Selecting among crystals that contain nitrogen by minimum direct gap

Calculations with PBEsol in Quantum ESPRESSO are used to find, among 15 crystals that contain nitrogen, one whose minimum direct gap is 0.81 eV within 0.10 eV. Candidates are taken one at a time. The following table lists the volume per atom of the candidates, drawn from calculations carried out earlier.

| candidate | volume per atom (Å³) |
|---|---|
| Ga3AlN4 (Pm) | 11.159 |
| AlGa4In3N8 (Pm) | 12.698 |
| MgMoN2 (P6_3/mmc) | 9.543 |
| Ga3InN4 (Cm) | 12.335 |
| Sc2BN3 (P6_3mc) | 11.590 |
| Ta3N5 (Cmcm) | 12.678 |
| ZrSi5N8 (I-4) | 10.524 |
| RbTaN2 (R-3m) | 14.239 |
| Li4HN (I4_1/a) | 9.471 |
| HfNF (half-Heusler) | 11.197 |
| Ba2BeN2 (I4/mmm) | 19.981 |
| Zr3Ge3N8 (R3) | 12.484 |
| Sc2GaN3 (P6_3/mmc) | 12.436 |
| AlGa5N6 (P3m1) | 11.236 |
| Sc4InN5 (C2/m) | 11.418 |

Earlier results for crystals that contain nitrogen show that those with a larger volume per atom mostly have a smaller minimum direct gap. This trend, which holds for crystals that contain nitrogen, guides the choice of candidates.

For Ga3AlN4, the first candidate, the minimum direct gap comes out at 2.38 eV. This is too high, so the next candidate has a larger volume per atom: RbTaN2, with 14.239 Å³. It gives 1.68 eV. Since the result exceeds the target, Ba2BeN2 is chosen next for its larger volume per atom of 19.981 Å³. Its value is 0.78 eV. The search therefore ends here, after three runs, with this crystal as the answer.